The aim here is to find the biaxial strain in the (10-10) plane at which KNO3 (R3m) attains a volume per atom of 14.533 Å³, to within 0.010 Å³. The answer comes from calculations with PBEsol, run in SIESTA. Calculations are available only at the following settings: -0.5, 0, +0.5 and +1 %.

The first run, at 0 %, gives 14.618 Å³.

It is well established that stretching a crystal usually gives it more volume. As the current result was too high, the setting -0.5 % was the sensible next choice, and it returned 14.536 Å³. With this result inside the tolerance, the search is complete after two runs.